Selecting crystals of two elements by their transverse speed of sound

The aim was to find which of 13 crystals of two elements has a transverse speed of sound of 1.22 km/s, within 0.10 km/s. Candidates were calculated one after another using PET-OMat-S in UPET. Previous calculations give the mean nearest-neighbour distance of all candidates. They are summarised in the table that follows.

| candidate | structure | mean nearest-neighbour distance (Å) |
|---|---|---|
| Cu3Ir | C2/m | 2.5898 |
| Co7Cu | Cmm2 | 2.4686 |
| Si11Sn | Cm | 2.3754 |
| NiAg3 | Cmmm | 2.8172 |
| SiGe | C2/m | 2.3965 |
| CuAg | P3m1 | 2.6260 |
| CdSb2 | Pna2_1 | 2.8523 |
| AgMo | Cmmm | 2.6579 |
| InBi | zinc blende | 2.9720 |
| Ta7Cu6 | R-3m | 2.5936 |
| Cu7Rh | P-6m2 | 2.3900 |
| Zn3Pt2 | P6_3/mmc | 2.5830 |
| CoCu3 | C2/m | 2.4986 |

The search is guided by a trend seen in earlier results for crystals of two elements. In these, a larger mean nearest-neighbour distance is mostly accompanied by a lower transverse speed of sound.

1. The first calculation, for CoCu3, gave 2.59 km/s.
2. With the result above the target, we turned to NiAg3, whose mean nearest-neighbour distance of 2.8172 Å is larger. It yielded 1.82 km/s.
3. To lower the result, the next candidate needed a larger mean nearest-neighbour distance. InBi, with 2.9720 Å, gave 1.19 km/s.

It is therefore the crystal that was looked for. The search required three runs.